## Finding the right thickness of a film with (0001) faces for a target band gap of SiO2 (P3_121)

For SiO2 (P3_121), which thickness of a film with (0001) faces brings the band gap to 3.78 eV, give or take 0.01 eV? We find out by running PW91 in GPAW. Before these calculations, the crystal structures were relaxed with a different method, PBE. In this set of calculations, runs are possible at 5.5, 7.4, 9.2 and 11 Å and nowhere in between.

Starting at 7.4 Å, we obtain 3.71 eV. Too low so far. A second run at 5.5 Å, to learn the direction, gives 3.62 eV. The last step went the wrong way, and a run at 11 Å, on the other side, gives 3.83 eV. With the target enclosed by 7.4 Å and 11 Å, we pick 9.2 Å from between them and get 3.78 eV. This is within the tolerance, and no further runs are needed.

The following table gathers the runs discussed above and keeps the order in which they were run.

| thickness (Å) | band gap (eV) |
|---|---|
| 7.4 | 3.71 |
| 5.5 | 3.62 |
| 11 | 3.83 |
| 9.2 | 3.78 |